Search over thickness of a hydrogen-capped film with (10-10) faces for a target minimum direct gap in SiC (wurtzite)

Search log for SiC (wurtzite): which thickness of a hydrogen-capped film with (10-10) faces gives a minimum direct gap of 3.653 eV, with a tolerance of 0.030 eV? Each point is an rSCAN calculation in VASP. No relaxation was part of these runs. The structures had already been relaxed with r2SCAN. Of all possible settings, only 5.4, 8, 10.7 and 13.4 Å can be used in a run.

First run at 13.4 Å: 3.423 eV. With the starting run at the edge of the range and its value too low, all remaining candidates lie on one side. Result for 10.7 Å: 3.506 eV. Still short of the target, though the direction was right. Next is 5.4 Å, with 4.001 eV. Bracketed by 5.4 Å and 10.7 Å. Next is 8 Å, which sits between them, with 3.661 eV. This meets the tolerance. Search finished.